### Finding the strain along [111] under uniaxial stress that gives LaAlO3 (cubic perovskite) the wanted volume per atom

To find out at which strain along [111] under uniaxial stress the volume per atom of LaAlO3 (cubic perovskite) equals 11.11 Å³ within 0.01 Å³, a series of PBE runs was made in SIESTA. The available runs cover -1.6, -0.8, 0, +0.8 and +1.6 %, and nothing in between or beyond.

Starting at +1.6 %, we get 11.28 Å³. The value so far is too high. Since stretching a crystal usually gives it more volume, the next setting to try is +0.8 %, which gives 11.22 Å³. Drawing a straight line through the last two results puts the target near −0.67 %. The nearest setting we can use is −0.8 %, with a result of 11.11 Å³. That result is within the tolerance, which ends the search.